### Search for the biaxial strain in the (110) plane that gives CdSe (zinc blende) a target minimum direct gap

The question is at which biaxial strain in the (110) plane the minimum direct gap of CdSe (zinc blende) reaches 1.432 eV, within 0.010 eV. Calculations with HSE06 in VASP answer it. Runs are possible only at the following settings: 0, +0.8, +1.6 and +2.4 %.

The first run is made at 0 %. It gives 1.492 eV. Run 1 used the outermost setting. The value was above the target. Settings past this end do not exist. The search therefore continues inward with +0.8 %. This run gives 1.426 eV. The tolerance is met. The search concludes with two runs in total. By interpolation, the setting for exactly 1.432 eV is about +0.727 %.